The lattice parameter c of HgCdSe2 (P-4m2) is to be brought to 6.09 Å, within 0.02 Å, by choosing the share of Se replaced by Bi. The calculations use VASP with PBEsol. Calculations can be done at 0, 6.25, 12.5 and 25 % and at no other setting.

The search begins at 6.25 %, with a result of 6.15 Å.
This is too high, and one run does not show which way to go, so a second run is made at 12.5 %. It gives 6.18 Å.
The last step went the wrong way, so the next run is at 0 %, on the other side. It gives 6.10 Å.
The result lies close enough to 6.09 Å, so the search stops after three runs.

All runs described in this section are collected in the following table in the order they were carried out.

| share replaced (%) | c (Å) |
|---|---|
| 6.25 | 6.15 |
| 12.5 | 6.18 |
| 0 | 6.10 |